Sought: a crystal, out of 10 films that contain tin, whose surface energy is within 0.030 J/m² of 0.468 J/m². Method: PBE. Program: GPAW 26.7.0. One candidate per run. The candidates and their mean nearest-neighbour distance, taken from earlier calculations:

| candidate | crystal structure | film | mean nearest-neighbour distance (Å) |
|---|---|---|---|
| Sn2SeS(11-20) | R-3m | 4.2 Å | 2.6808 |
| Cd2SnO4(010) | Pbam | 15.2 Å | 2.1277 |
| Cd2SnF6(100) | I4/mmm | 4.0 Å | 2.2175 |
| GeSnO4(001) | P2/c | 5.1 Å | 1.8186 |
| Mg2Sn(111) | antifluorite | 3.9 Å | 2.8851 |
| Cu2AgSn(100) | P2_1/m | 10.0 Å | 2.6459 |
| GeSnN2(010) | Ima2 | 7.8 Å | 1.9303 |
| Sn3N4(0001) | P6_3/m | 6.9 Å | 2.0112 |
| Li3ZnSn(11-20) | R3m | 4.6 Å | 2.7131 |
| AuPtSn8(010) | C222 | 11.8 Å | 2.8115 |

In earlier results for films that contain tin, mean nearest-neighbour distance and surface energy mostly move in opposite directions, with a larger mean nearest-neighbour distance corresponding to a lower surface energy. Candidates are chosen accordingly.

1. GeSnO4(001) is taken first. Result: 0.873 J/m².
2. The value is above the target. The next candidate, Cd2SnF6(100), has a larger mean nearest-neighbour distance (2.2175 Å) and gives 0.238 J/m².
3. Linear estimate from the last two points: target at a mean nearest-neighbour distance of about 2.0730 Å. Closest remaining candidate: Cd2SnO4(010), at 2.1277 Å. Result: 0.768 J/m².

Search ended without a match. From the results obtained and the search rule, the wanted crystal should have a mean nearest-neighbour distance between 2.1277 Å and 2.2175 Å. No untried candidate falls in this interval. Closest result: Cd2SnF6(100), with 0.238 J/m².